Search over thickness of a hydrogen-capped film with (110) faces for Si (diamond), target band gap 1.530 eV within 0.030 eV, using PBE in GPAW 26.7.0. The settings are limited to 5.8, 9.7, 13.6 and 17.4 Å.

At 9.7 Å the result is 1.084 eV.

The value is below target. One run does not show which way to go, so 13.6 Å is tried next, giving 0.938 eV.

Wrong way. Going to the other side, at 5.8 Å: 1.514 eV.

The target of 1.530 eV is met within tolerance, so the search stops here.